Among 10 films that contain tellurium, which one has an electron affinity of 4.574 eV, within 0.060 eV? PBEsol calculations in Quantum ESPRESSO are run for one candidate at a time. Before these calculations, all structures had been relaxed with PBE.

Earlier calculations give the band gap of each candidate:

```
candidate             crystal structure                     film  band gap (eV)
HgTe(110)                   zinc blende                   11.8 Å           0.32
MgHgTeSe(11-20)                     R3m                   13.5 Å           0.94
KNaTe(001)                         Pnma                   18.8 Å           1.80
BeTe(11-20)                    wurtzite                    8.0 Å           2.36
Sr3Cd3Ge3Te8Se4(100)                  –  13 Å, Se at the surface           0.69
Cd3Te2Se(010)                      Imm2                   20.6 Å           0.78
In2TeC(11-20)                       R3m                    8.0 Å           0.62
ZnHg2Te3(010)                      Imm2                   13.8 Å           0.49
SnPbTeSe(11-20)                     R3m                    4.5 Å           1.14
Ge2TeS(010)                          Cm                   12.1 Å           0.89
```

For films that contain tellurium, earlier results indicate that the electron affinity is mostly smaller where the band gap is larger. The search uses this to decide which candidate to try. In2TeC(11-20) is calculated first. It gives 4.297 eV. Too low, so the search moves to a smaller band gap. ZnHg2Te3(010) has 0.49 eV and gives 4.532 eV. That matches 4.574 eV. Search done after two runs.